Our task is to find the biaxial strain in the (0001) plane at which BaNiSe2 (R-3m) has a mean nearest-neighbour distance of 2.7651 Å, within 0.0030 Å. Calculations with PBEsol, run in VASP, will answer it. The choice is restricted to -1, 0, +1 and +2 %, since these are the only settings at which a run can be made.

At -1 %, the starting point, the result is 2.7442 Å.

So far the value is too low. Physics gives a clear hint here: stretching a crystal usually moves its atoms apart. Following that hint, we move to 0 % and obtain 2.7571 Å.

A straight line through the last two runs reaches the target at about +0.6 %. The nearest setting available is +1 %, which gives 2.7702 Å.

Here the search cannot succeed. The target of 2.7651 Å falls between the results for the adjacent settings 0 % and +1 %, and neither is within the tolerance. The nearer result belongs to +1 % and is 2.7702 Å. A straight-line estimate puts the target at about +0.6 %.